At which thickness of a film with (100) faces does the mean nearest-neighbour distance of W2MoSi6 (C2/m) reach 2.5786 Å, within 0.0050 Å? We answer this with PET-OMat-S calculations in UPET. In this exercise, calculations are limited to 3.9, 7.8, 11.7 and 15.6 Å.

Starting at 7.8 Å, we obtain 2.5502 Å. The value lies below the target, and one run alone does not show the direction. So we also calculate at 3.9 Å and get 2.4712 Å. Going this way made things worse. On the other side, at 11.7 Å, the result is 2.5635 Å. The direction was right, the step too small. At 15.6 Å, further along, the result is 2.5755 Å. That meets the target of 2.5786 Å within the tolerance, and the search ends.